The question is which of 8 crystals of space group Cm reaches an effective hole mass of 0.85 mₑ within 0.10 mₑ. Calculations with PBE+D3 in CP2K 2026.2 address one candidate at a time. The crystal structures were relaxed beforehand with PBE.

For each candidate, the minimum direct gap is already available from earlier calculations. Values are listed below.

```
candidate,minimum direct gap (eV)
Al2Ga2InAs5,0.497
AlGaIn2S6,1.260
AlGa3O6,2.525
Al4GaBN6,3.454
Al2Ga3InN6,1.618
AlGaIn2O6,1.347
Li4SiGeS6,2.394
AlGaIn2Se6,0.689
```

Among crystals of space group Cm, a larger minimum direct gap mostly goes with a larger effective hole mass, according to earlier results. The search uses this. Candidate 1, AlGa3O6: effective hole mass 4.36 mₑ. A candidate with a smaller minimum direct gap should bring the value down. The next one is Al2Ga2InAs5, whose minimum direct gap is 0.497 eV, and it gives 0.09 mₑ. By a linear estimate from the last two results, the target lies at about 0.858 eV in minimum direct gap. Next is AlGaIn2Se6 (0.689 eV): 0.77 mₑ. This crystal is the one sought. Search complete.